Take 15 crystals of space group P6/mmm that contain yttrium. We're looking for a volume per atom of 45.2 Å³, to within 1.0 Å³. We compute one candidate at a time, with PBE in VASP. Here's the mean atomic mass of each candidate. That part is known already.

| candidate | mean atomic mass (u) |
|---|---|
| Y3Mg2I2 | 81.30 |
| Ba5Y3 | 119.17 |
| YTl4P | 156.23 |
| Y2RhC3 | 52.79 |
| Li2Y2Sn | 62.08 |
| YNb2O5 | 44.34 |
| Tb2Y2H | 99.34 |
| Y2Fe | 77.89 |
| YSc2 | 59.61 |
| Y2S | 69.96 |
| LiY2Ge2 | 66.00 |
| YTiTe3 | 103.91 |
| YTi | 68.39 |
| Cs2Y | 118.24 |
| LuY3O2 | 78.95 |

For crystals of space group P6/mmm that contain yttrium, a higher mean atomic mass mostly goes with a larger volume per atom. That is what earlier results show. So it guides our choice.

For Y2RhC3, the volume per atom is 16.4 Å³. That's our starting point. That's below the target. We go for a higher mean atomic mass: Ba5Y3, with 119.17 u. Result: 45.8 Å³. So this is the crystal we were looking for.